We want to find the biaxial strain in the (0001) plane at which Zn2GeSnO6 (R3) has a strain normal to the plane of 1.8 %, give or take 0.2 %. To find it, we run PET-OMAD-S in UPET 0.3.1. The set of possible runs is limited to -2, -1, +1 and +2 %.

Our first setting is +2 %, and it gives -1.6 %.

The value so far is too low. We know that a crystal that is stretched in a plane usually gets thinner across it, so the next setting should lie on the side that corrects this. That points to -1 %, which gives 0.9 %.

Using a straight line through the two latest runs, we'd expect the target at about -2.1 %. We run the nearest setting, -2 %, and get 1.9 %.

That is within the tolerance, so the search ends here, after three runs.